### Screening crystals that contain potassium for their minimum direct gap

We look among 11 crystals that contain potassium for one with a minimum direct gap of 0.84 eV, within 0.10 eV. The minimum direct gap is calculated with PBE in ABINIT, one candidate after another. These calculations start from structures relaxed with PBEsol, not with the method used for the properties themselves. For every candidate we already know the mean atomic mass, as given in the following table.

| candidate | structure | mean atomic mass (u) |
|---|---|---|
| RbK5Cl6 | C2/m | 41.1 |
| K3Sb | Fm-3m | 59.8 |
| KBiS2 | R-3m | 78.0 |
| K2GaAgF6 | Fm-3m | 37.0 |
| K2VAgSe4 | Fddd | 69.1 |
| K2TaNbO6 | P4/mmm | 44.8 |
| CsKSn2Cl6 | P4/mmm | 62.2 |
| K2SeBr6 | Fm-3m | 70.7 |
| KAlO2 | Fd-3m | 24.5 |
| K2Ag2TeSe | P4mm | 83.4 |
| RbKSn2O3 | R-3m | 58.6 |

The search is guided by a trend seen in earlier results for crystals that contain potassium, namely that those with a higher mean atomic mass mostly have a smaller minimum direct gap.

For K2GaAgF6, the first candidate, the calculation yields 2.09 eV.

Too high. Following the rule of thumb, we move to a higher mean atomic mass and calculate K3Sb (59.8 u), which gives 0.87 eV.

This value lies within the tolerance of the target, so this crystal is the one we were looking for.